For ThPt2Si2 (P4/nmm), the biaxial strain in the (001) plane is sought that yields a mean nearest-neighbour distance of 2.5939 Å, with a tolerance of 0.0007 Å. Answers are obtained from r2SCAN calculations carried out with the unnamed code. In the present work, only the settings -3, -2, -1 and 0 % were accessible to calculation.

An initial calculation at −1 % yields 2.6020 Å. The current value is too high. As stretching a crystal usually moves its atoms apart, the appropriate next setting is −3 %, for which the calculation returned 2.5921 Å. With the target enclosed by the results at −3 % and −1 %, we proceed to −2 %, which lies between them, and obtain 2.5954 Å. No available setting meets the target of 2.5939 Å within the tolerance. The adjacent settings −3 % and −2 % bracket it, and the nearer result is that of −2 %, namely 2.5954 Å. A straight line between the two results would reach the target near −2.5 %.

All runs described above are collected in the table below, in chronological order.

<table>
<tr><th>strain (%)</th><th>mean nearest-neighbour distance (Å)</th></tr>
<tr><td>−1</td><td>2.6020</td></tr>
<tr><td>−3</td><td>2.5921</td></tr>
<tr><td>−2</td><td>2.5954</td></tr>
</table>